The aim is to find the strain along [0001] under uniaxial stress at which S (P3_221) attains a mean nearest-neighbour distance of 2.0482 Å, to within 0.0005 Å. Calculations with HSE06+D3 in VASP 6.6.1 provide the answer. Runs are available at -0.75, 0, +0.75 and +1.5 % and at no other settings.

A first run at 0 % returns 2.0408 Å. The value so far is too low. Since stretching a crystal usually moves its atoms apart, the search moves to +1.5 %, which gives 2.0481 Å. This is within the tolerance of the target value, so the search ends.